Matching a target net spin moment per atom within crystals that contain iron

This search covers 12 crystals that contain iron. The target net spin moment per atom is 1.26 μB, within 0.07 μB. Candidates are calculated one after the other with WC in FLEUR MaX-R8.1. Before these calculations, the structures had been relaxed with r2SCAN. The density of states near the Fermi level of every candidate is known from earlier calculations:

```
candidate           DOS within 0.2 eV of the Fermi level (states/eV per atom)
FePd (CsCl type)                                                         1.44
Fe3Co3Pt2 (P-4m2)                                                        1.01
TaFePb2O6 (P4/mmm)                                                       0.31
InFe (P6/mmm)                                                            0.75
KFe2As2 (I4/mmm)                                                         0.78
Fe3Ge (P6_3/mmc)                                                         0.64
Fe3Co2Pt (P-3m1)                                                         1.18
GaFe2Pt (F-43m)                                                          0.49
FeSb (P6/mmm)                                                            0.92
Fe3Ni3Pt2 (P-4m2)                                                        0.97
Fe7Co (Im-3m)                                                            0.80
Fe2PtSn (F-43m)                                                          0.55
```

Guide for the search: in earlier results for crystals that contain iron, the net spin moment per atom is mostly larger where the density of states near the Fermi level is higher.

The search starts with Fe3Ge. Result: 1.61 μB. The last result is too high, so the search moves to a lower density of states near the Fermi level. GaFe2Pt (0.49 states/eV per atom) gives 1.28 μB. This is the crystal we were looking for. No further candidate is needed.